Problem: which of 10 crystals that contain palladium has a volume per atom of 15.2 Å³, within 0.1 Å³? The volume per atom is calculated for one candidate at a time with PBEsol in VASP.

We start from the mean atomic mass, which is known for all candidates:

```
candidate    structure  mean atomic mass (u)
BaPd2AsP          P4mm                    91
NiPd2Pt2Ge        Pmmm                   122
Fe2Ni4PdPt          Pm                    81
ZnPd5Se         P4/mmm                    97
Pd6Pt2Si7Ge         Pm                    81
V4Pd5Pt3            C2                   110
NiPdSi2           Pmmn                    55
Cr6PdIr          P-6m2                    76
Mn2Fe3Pd7         Fmmm                    85
LiScPd2         P4/mmm                    66
```

Here we rely on earlier results for crystals that contain palladium, in which a higher mean atomic mass mostly goes together with a larger volume per atom. We begin with Pd6Pt2Si7Ge and obtain 14.8 Å³. To bring the value up, the next candidate has a higher mean atomic mass: Mn2Fe3Pd7 (85 u). It returns 13.8 Å³. The value for Mn2Fe3Pd7 went the wrong way, which shows that mean atomic mass alone does not decide the outcome. We go on. To bring the value up, the next candidate has a higher mean atomic mass: ZnPd5Se (97 u). It returns 15.3 Å³. Here we have found the crystal in question, and no further run is needed.